## Rb4CuIrC4 (P-3m1): adjusting share of Rb replaced by Cs to reach a prescribed volume per atom

The aim is to find the share of Rb replaced by Cs at which the volume per atom of Rb4CuIrC4 (P-3m1) reaches 26.17 Å³, within 0.10 Å³. This is determined by a series of PBEsol calculations in VASP. Within this study, a crystal can be evaluated at 0, 25, 50, 75 and 100 % only.

The initial setting is 75 %. This gives 27.34 Å³.
This is above the target, and a single run does not show in which direction to move. A second run is therefore made at 25 %, giving 26.14 Å³.
This value satisfies the tolerance, and the search therefore ends.